Out of 13 crystals that contain scandium, which one has a longitudinal speed of sound of 7.99 km/s, within 0.20 km/s? We calculate longitudinal speed of sound one candidate at a time with PET-OMAD-S in UPET.

From earlier calculations we already know the volume per atom for every candidate. The table lists them.

\begin{tabular}{lrr}
\hline
candidate & structure & volume per atom (Å³) \\
\hline
ScS & rock salt & 17.0 \\
ScInSi2O7 & C2 & 11.8 \\
Sc2GeSeS3 & Imm2 & 20.6 \\
Sc4SeS3 & Pm-3m & 17.7 \\
Sc4Sb3P & Pm-3m & 23.0 \\
Sc2ZrB6 & R-3m & 9.9 \\
ScF3 & ReO3 type & 16.3 \\
Sc3PbS4 & Pm-3m & 19.4 \\
Sc2SeS & P4/mmm & 18.3 \\
Y3Sc2Al3N8 & Cm & 11.3 \\
ScHfCo4Si4 & Cmmm & 13.1 \\
Sc3AlGaN5 & Cmcm & 10.4 \\
ScAlRh2 & P4/mmm & 14.5 \\
\hline
\end{tabular}

So to pick the next candidate, we lean on what earlier results show for crystals that contain scandium: those with a larger volume per atom mostly have a lower longitudinal speed of sound.

Our first calculation is for Sc2GeSeS3, and it gives 5.48 km/s. Since the result is below the target, we pick ScHfCo4Si4 with its smaller volume per atom of 13.1 Å³. That gives 6.52 km/s. Too low. Next is Sc2ZrB6, whose volume per atom is smaller at 9.9 Å³, and it gives 9.90 km/s. The linear estimate from the last two results says volume per atom should be about 11.7 Å³. We take ScInSi2O7, with 11.8 Å³, the closest left, and get 7.66 km/s. From a straight line through the last two results, the target sits at about 11.5 Å³ in volume per atom. Nearest of the remaining candidates is Y3Sc2Al3N8 (11.3 Å³), which gives 8.05 km/s. This one meets the target of 7.99 km/s within the tolerance, which makes it the crystal we were after.